The question here is which of 13 crystals that contain carbon has a shear modulus of 150.4 GPa, within 6.0 GPa. We calculate the shear modulus one candidate at a time, with PET-MAD-S 1.6 in UPET. For reference, the candidates and their formation energies from earlier calculations are:

| candidate | structure | formation energy (eV/atom) |
|---|---|---|
| MgZn2C3N6 | C2/m | -0.379 |
| Ta2Nb3C5 | R-3m | -0.708 |
| Ge5Sn4C | R3m | 0.412 |
| SiPbC2 | I-42d | 0.633 |
| Zr3CN2 | I4/mmm | -1.718 |
| Nb4CN3 | Cmmm | -1.084 |
| Ta5AlC6 | Pmmm | -0.618 |
| NaSr2CBr | P4mm | -0.390 |
| GeSn14C | F-43m | 0.221 |
| SrLi4TeC | R3m | -0.304 |
| HfTa2NbC4 | Cm | -0.841 |
| Zr4CdGeC2 | P-6m2 | -0.805 |
| ZrHf3Si4C8 | Cm | -0.217 |

In earlier results for crystals that contain carbon, the shear modulus was mostly lower where the formation energy was higher. We use that to pick the next candidate.

To begin, we calculate MgZn2C3N6 and obtain 39.7 GPa. The result is below the target. Next is Zr3CN2, whose formation energy is lower at -1.718 eV/atom, and it comes out at 149.9 GPa. Since the value is within the tolerance, this is the crystal the search was meant to find.